The task is to find, among 14 crystals of three elements, one whose density equals 2.37 g/cm³ to within 0.20 g/cm³. Candidates are calculated one after another with r2SCAN+D3(BJ), using GPAW. For each candidate, the mean atomic mass is available in advance, as shown here.

```
candidate        mean atomic mass (u)
Na3AsS4 (I-43m)                 34.02
CsNaS (P4/nmm)                  62.65
In2AsP (R3m)                    83.88
CsAgF2 (P4/mmm)                 69.69
AlB5N6 (P-62m)                  13.76
ZrTiS4 (P-3m1)                  44.56
Pt4Se7S (Pm)                   113.76
Zn2HgS3 (P3m1)                  71.25
GaIn2S4 (P3m1)                  61.09
KLiTe (P4/nmm)                  57.88
In5BiSe9 (Cm)                   99.59
ZrHf3S8 (P-3m1)                 73.60
Zn2SeS (P-4m2)                  60.45
TaPt2Se6 (C2/m)                116.10
```

The choice of candidates is guided by a trend seen in earlier results for crystals of three elements, in which a higher mean atomic mass is mostly accompanied by a higher density. The first calculation, for In5BiSe9, yields 6.32 g/cm³. The last result lies above the target, which points to a crystal with a lower mean atomic mass. ZrTiS4, at 44.56 u, produces 3.55 g/cm³. A linear estimate from the last two results gives a mean atomic mass of about 21.12 u. AlB5N6 is nearest among those left. Its mean atomic mass is 13.76 u, and it gives 2.42 g/cm³. With this value close to 2.37 g/cm³, the search has found its crystal after three runs.